At which thickness of a film with (001) faces does the band gap of Na3SbS4 (I-43m) come to 3.10 eV, give or take 0.01 eV? We answer this with HSE06@PBE runs in GPAW. The structures used here were relaxed with r2SCAN first. The available settings are limited to 7.1, 10.7, 14.2 and 17.8 Å, and the answer must be sought among these.

At 7.1 Å the first run comes out at 3.31 eV. Since the first run already used an extreme setting and its value was too high, the search can only move one way. 14.2 Å is next and gives 3.13 eV. The last step helped but didn't reach the target. Next, 17.8 Å, with 3.10 eV. That matches 3.10 eV within the tolerance. Search finished.